To determine the thickness of a film with (110) faces at which Ti2Pd (I4/mmm) attains a mean nearest-neighbour distance of 2.662 Å, within 0.003 Å, a series of PET-OMAD-S calculations was carried out in UPET. Calculations are available only at 4.4, 6.6, 8.8 and 11 Å, so the search is confined to these settings.

The search begins at 8.8 Å, where the value is 2.649 Å.
This is too low, and a single run does not show in which direction to move, so a second calculation is made at 11 Å. It gives 2.660 Å.
This lies within the tolerance, and the search ended there.